We now ask at which biaxial strain in its plane the film height of ZrPtTe2Se2 (single layer) reaches 3.57 Å, to within 0.01 Å, and we answer this with calculations using PET-OMAD-S in UPET. Here the choice is limited: a run can be performed at -1.5, 0, +1.5 and +3 %, and at no other setting.

The search opens with a run at 0 %, which gives 3.52 Å.

We are below the target and need a second point to see which way to go. At +3 % the calculation gives 3.40 Å.

Fitting a straight line to the last two points, we expect the target at about -1.2 %, so the next run is at -1.5 %, the nearest available setting. It yields 3.57 Å.

This meets the target of 3.57 Å within the tolerance, which brings the search to an end.